# Ca3NbO4 (Pm-3m): adjusting share of Ca replaced by Sr to reach a chosen density

We look for the share of Ca replaced by Sr that gives Ca3NbO4 (Pm-3m) a density of 5.19 g/cm³, to within 0.06 g/cm³, using r2SCAN in the unnamed plane-wave code. The only settings we can calculate are 0, 16.7, 50, 83.3 and 100 %.

First run at 0 %: 4.53 g/cm³. The first run sits at an end of the available settings and comes out too low. That leaves settings on one side only. Next is 16.7 %, which gives 4.77 g/cm³.

We fit a straight line to the last two runs, which hits the target near 46 %. The run at 50 %, closest to that, gives 5.18 g/cm³. This meets the target of 5.19 g/cm³, so no further runs are needed.